What biaxial strain in the (001) plane gives Al2GaAs2P (I-4m2) a minimum direct gap of 1.943 eV, within 0.020 eV? G0W0@PBE calculations in VASP provide the answer. All structures had first been relaxed, using PBE. The choice is limited to 0, +1, +2 and +3 %, since runs are possible only there.

The first run, at 0 %, gives 2.075 eV. At the first setting, which lies at one end of those available, the value is too high. It follows that the next candidate is +1 %. This run gives 1.949 eV. This is within the tolerance, so the search ends after two runs.